CoNi2Si6 (Immm): reaching a target bulk modulus by varying the share of Si replaced by Ge

The task is to find the share of Si replaced by Ge at which CoNi2Si6 (Immm) has a bulk modulus of 144 GPa. A deviation of 2 GPa is allowed. Each run uses MACE-MPA-0 in MACE. Only a fixed set of settings is available. These are 33.3, 50, 83.3 and 100 %.

The first run is at 33.3 %. It gives 148 GPa. The first run sits at one end of the available settings. Its value is too high. Settings on one side remain to be tried. Next comes 50 %, with a result of 138 GPa. The target, 144 GPa, falls between the results for 33.3 % and 50 %. No setting lies between these two. Neither result is close enough. The best available is 33.3 %, which gives 148 GPa. Linear interpolation puts the target at about 40 %.